**A search of crystals of two elements for a specified density**

Which of 10 crystals of two elements has a density of 9.2 g/cm³, within 0.5 g/cm³? We calculated the density with LDA in SIESTA 5.4.2, one candidate at a time.

The candidates and their previously known mean atomic mass are as follows.

```
candidate	structure	mean atomic mass (u)
NbMo3	R-3m	95.19
Al2Ni	Immm	37.55
HfSe2	Pca2_1	112.14
AuPd3	Cu3Au type	129.06
Mg3Sb2	Pn-3m	63.29
TaMo	CsCl type	138.45
SiC	P6_3mc	20.05
InAu5	Pmm2	183.28
TaW	CsCl type	182.39
BeAu	P2_13	102.99
```

Earlier results for crystals of two elements show that those with a higher mean atomic mass mostly have a higher density. This trend was used to guide the choice among the candidates.

The first candidate, TaMo, gives a density of 14.4 g/cm³.

With the value above the target, the search moved to BeAu, a crystal with a lower mean atomic mass (102.99 u), which gives 13.8 g/cm³.

Since the result is too high, Mg3Sb2, whose mean atomic mass is lower at 63.29 u, was calculated next, giving 3.7 g/cm³.

Fitting a straight line to the last two points, the target corresponds to a mean atomic mass near 84.91 u. NbMo3, at 95.19 u, is the nearest candidate left and yields 10.1 g/cm³.

The search concluded without a match. On the basis of the results obtained and the rule that guided the selection, the desired crystal should have a mean atomic mass between 63.29 u and 95.19 u, but none of the untried candidates falls within this interval. The closest result was that of NbMo3, at 10.1 g/cm³.